We search 12 crystals that contain oxygen for a basal-plane phonon-limited electron mobility at 300 K of 324.85 cm²/(V s), within 10.00 cm²/(V s), calculating one candidate after another with r2SCAN in VASP. The mobility also draws on other calculations: HSE06 bands from VASP, and GGA electron–phonon couplings from Quantum ESPRESSO. Earlier calculations give the effective electron mass of each candidate. The table below lists them.

```
candidate	electron mass (mₑ)
AlAgO2 (P6_3/mmc)	0.519
Al2CO (P-4m2)	0.284
MgGaInO4 (R3m)	0.268
ScAuO2 (R-3m)	0.627
SnO2 (rutile)	0.214
HfGeO3 (R3m)	0.636
HfSnO3 (R3m)	0.394
ZnO (P4_2/mnm)	0.202
BeO (P4_2/mnm)	0.575
MgCdO2 (R3m)	0.242
ZnO (wurtzite)	0.188
InAsO3 (R3m)	0.481
```

Earlier results for crystals that contain oxygen show that those with a larger effective electron mass mostly have a lower basal-plane phonon-limited electron mobility at 300 K. We use this to choose the next candidate.

For ZnO (wurtzite), the first candidate, the basal-plane phonon-limited electron mobility at 300 K is 384.80 cm²/(V s).

That is too high, so the next pick has a larger effective electron mass: MgGaInO4, at 0.268 mₑ. It gives 271.39 cm²/(V s).

Fit a straight line to the last two results and the target falls at an effective electron mass of roughly 0.230 mₑ. We take MgCdO2, with 0.242 mₑ, and get 188.35 cm²/(V s).

Against the rule of thumb, MgCdO2 landed further from the target. The effective electron mass clearly is not the whole story, so we keep going. Since that is too low, we choose ZnO (P4_2/mnm), with a smaller effective electron mass of 0.202 mₑ, and obtain 335.94 cm²/(V s).

A straight line through the last two results puts the target at an effective electron mass of about 0.205 mₑ. The nearest remaining candidate is SnO2, at 0.214 mₑ, and it gives 323.76 cm²/(V s).

So this crystal is the one we were looking for.